Target density of Li2FeCoP2 (P-4m2) by varying the biaxial strain in the (001) plane

Using VASP and PBE, we sought the biaxial strain in the (001) plane at which the density of Li2FeCoP2 (P-4m2) comes to 4.008 g/cm³, with a tolerance of 0.006 g/cm³. No setting other than -1, -0.5, 0, +0.5 and +1 % can be run.

First result: 4.019 g/cm³, at 0 %.

The value so far is too high. Since stretching a crystal usually lowers its density, the next setting is +0.5 %, which gives 3.991 g/cm³. Neither 0 % nor +0.5 %, which are neighbours among the available settings, gives a result within tolerance, although 4.008 g/cm³ lies between the two. The nearest result is 4.019 g/cm³, from 0 %. Interpolating linearly gives about +0.20 %.